The question here is what biaxial strain in the (0001) plane brings the phonon-limited hole mobility at 300 K of Zn2TeS (P3m1) to 163.2 cm²/(V s), within 1.0 cm²/(V s). Runs with PBEsol in Quantum ESPRESSO 7.5 are used to find it. Mobilities combine HSE06 bands (VASP) with GGA electron–phonon couplings (Quantum ESPRESSO). The settings covered by the runs are -3, -2, -1 and 0 %. No other settings can be checked with this data.

A first run is made at 0 %. It gives 153.2 cm²/(V s).

The search started at one end of the available settings. That first value is too low, so the remaining candidates all lie on one side, and -1 % comes next. Its result is 163.0 cm²/(V s).

That lies close enough to the target of 163.2 cm²/(V s), so no further runs are needed.